The question here is which share of Sn replaced by Ge gives ScAuSn (half-Heusler) a Young's modulus of 129.1 GPa, within 0.5 GPa. It is answered by a series of r2SCAN calculations in the unnamed plane-wave code. Calculations are available only at the settings 0, 25, 50, 75 and 100 %.

The first run, at 100 %, gives 120.6 GPa. The result of the first run, made at an end of the range, is too low. Only settings on one side are left, and 50 % comes next, giving 126.2 GPa. A straight line through the last two runs reaches the target at about 24 %. The nearest available setting is 25 %, which gives 128.9 GPa. This is close enough to the target of 129.1 GPa, and the search stops.